### Picking one of the crystals that contain tungsten by its maximum zone-centre phonon frequency without LO shift

Among 9 crystals that contain tungsten, which one comes to a maximum zone-centre phonon frequency without LO shift of 452.4 cm⁻¹, within 20.0 cm⁻¹? To find out, PBE calculations are run in CP2K, one crystal at a time. Earlier calculations give the following values of mean nearest-neighbour distance for the candidates.

```
candidate	mean nearest-neighbour distance (Å)
W2Mo (I4/mmm)	2.7475
VWN2 (P-3m1)	2.1098
WO3 (ReO3 type)	1.9038
WMoN2 (P3m1)	1.9936
WMoSiC (P3m1)	2.2909
TaW (Cmmm)	2.7839
WMoN2 (P6_3/mmc)	2.1781
WO3 (P-42_1m)	1.7905
NbWSe4 (Cmmm)	2.5333
```

Earlier results for crystals that contain tungsten show that those with a larger mean nearest-neighbour distance mostly have a lower maximum zone-centre phonon frequency without LO shift. This guides the choice of the next candidate.

1. Candidate 1 is W2Mo. The calculation gives 243.2 cm⁻¹.
2. Too low, so a smaller mean nearest-neighbour distance is wanted next. NbWSe4, with 2.5333 Å, gives 265.5 cm⁻¹.
3. That is below the target, so the next candidate has a smaller mean nearest-neighbour distance: WMoSiC, at 2.2909 Å. It gives 596.1 cm⁻¹.

After three runs, the search ends without a match. The results so far, together with the rule that guided the search, place the wanted mean nearest-neighbour distance between 2.2909 Å and 2.5333 Å, but none of the untried candidates falls in that range. The closest result was that of WMoSiC, at 596.1 cm⁻¹.